Selecting from crystals of space group Cm by band gap

Among 11 crystals of space group Cm, one with a band gap of 1.419 eV, within 0.090 eV, is sought. The band gap is obtained with PBE in Quantum ESPRESSO, one candidate per run. The crystal structures were relaxed with PBEsol before these calculations. The candidates and their known mean atomic mass are as follows.

```
candidate    mean atomic mass (u)
Hf2N2O                       80.2
Al6Sb3AsP2                   55.3
SiGe3Sn2N8                   42.5
In2SiGeO7                    40.2
Pt3TeSe4S                   117.9
YGaN2                        46.7
Sc2InBiO6                    51.0
GaAlSb2                      85.1
MgCd5TeSe5                   92.4
Sc2AlInO6                    32.8
YAl2Ga2InP6                  48.6
```

The candidates are crystals of space group Cm. For such crystals of space group Cm, earlier results link a higher mean atomic mass with a smaller band gap in most cases. The choice relies on this link.

1. The first candidate is GaAlSb2, with a band gap of 0.406 eV.
2. To bring the value up, Al6Sb3AsP2 is calculated next, with a lower mean atomic mass of 55.3 u. It yields 0.438 eV.
3. The value falls short of the target, so the search moves to a lower mean atomic mass. Sc2AlInO6, at 32.8 u, gives 2.997 eV.
4. On a linear estimate, the target corresponds to a mean atomic mass of about 46.7 u. Among the candidates not yet tried, YGaN2 is closest with 46.7 u. Its result is 1.445 eV.

YGaN2 meets the target with 1.445 eV, after four runs in total.